# Matching a target band gap within crystals of space group Pnc2 that contain oxygen

I looked for a crystal among 8 crystals of space group Pnc2 that contain oxygen whose band gap is 3.74 eV, allowing 0.20 eV either way, using PBEsol in Quantum ESPRESSO 7.5 on one candidate at a time.

From earlier calculations I already have the volume per atom for every candidate, listed below.

```
candidate  volume per atom (Å³)
ZrHfO4                    12.21
CsAlSiO4                  16.53
HfSnO4                    12.04
TiWO4                     10.69
ZrTiO4                    11.22
SnSiO4                     9.79
NbAlO4                    10.09
TiVO4                      9.84
```

For crystals of space group Pnc2 that contain oxygen, earlier results suggest that the band gap is mostly larger when the volume per atom is larger. I pick the next candidate with this in mind. The first run, on TiVO4, gives 0.00 eV. The value falls short, so the next candidate is CsAlSiO4, with the larger volume per atom of 16.53 Å³. I get 3.82 eV. The result for CsAlSiO4 is 3.82 eV, which meets the target. In total I made two runs.